### Which share of Cd replaced by Zn gives CdSe (wurtzite) the wanted linear thermal expansion coefficient at 300 K

The linear thermal expansion coefficient at 300 K of CdSe (wurtzite) was to be brought to 5.90 ×10⁻⁶/K, within 0.20 ×10⁻⁶/K, by choosing the share of Cd replaced by Zn. Each run used PBEsol in VASP. Runs were possible only at 0, 25, 50, 75 and 100 %.

The first run, at 100 %, gave 6.82 ×10⁻⁶/K. An initial value above the target, obtained at the limit of the range, left settings on only one side to try. Next was 75 %: 5.88 ×10⁻⁶/K. This was close enough to 5.90 ×10⁻⁶/K to end the search. In total it took two runs.